Which strain along [110] under uniaxial stress brings the maximum atomic spin moment of Sr2FeClO3 (P4/nmm) to 3.541 μB? We accept anything within 0.005 μB. To find out, we run PBEsol in SIESTA 5.4.2. The catch is that runs exist for -3, -1.5, 0, +1.5 and +3 % and for nothing in between.

We start at +3 %. The result is 3.616 μB. With the extreme setting yielding an excessive value in the first run, the remaining candidates all lie on a single side. The subsequent calculation at +1.5 % returns 3.586 μB. Right direction, too small a step. We push on to 0 %. The result is 3.564 μB. Use the last two points for a linear estimate. That gives about −1.6 %. The available setting nearest to it is −1.5 %, with 3.541 μB. That result falls inside the tolerance. The search ends here, with four runs in total.